## Selection among crystals of space group Cm by mean nearest-neighbour distance

Among 13 crystals of space group Cm, one with a mean nearest-neighbour distance of 2.568 Å, within 0.020 Å, is sought. Calculations use r2SCAN+D3(BJ) in VASP 6.6.1, one candidate per run.

Known mean atomic mass for all candidates:

```
candidate      mean atomic mass (u)
Sn2Se3S                       84.40
W3SeS5                        87.87
NbWMoS6                       62.78
BiSbTe3                      142.71
InBi2SbTe6                   142.01
Bi3SbSe4S2                   112.87
Zr2TeSeS2                     75.52
AlIn7S8                       67.95
Bi3SbTe4S2                   132.32
MoSeS                         68.99
AlGa2Tl3Se3S3                 92.72
In6Se5S                       92.99
WMoSe4                        99.28
```

Guide for crystals of space group Cm: a higher mean atomic mass mostly means a larger mean nearest-neighbour distance, according to earlier results. Candidate 1: W3SeS5. Result: 2.417 Å. The result is below the target, so the next candidate has a higher mean atomic mass: Bi3SbSe4S2, at 112.87 u. It gives 2.801 Å. From a straight line through the two latest results, the target corresponds to a mean atomic mass of about 97.70 u. The next candidate is WMoSe4, at 99.28 u, with a result of 2.526 Å. After three runs, the search ends with no crystal found. On the evidence and the guiding rule, the required mean atomic mass lies between 99.28 u and 112.87 u, and no remaining candidate has a mean atomic mass in that range. The nearest value obtained was that of WMoSe4, 2.526 Å.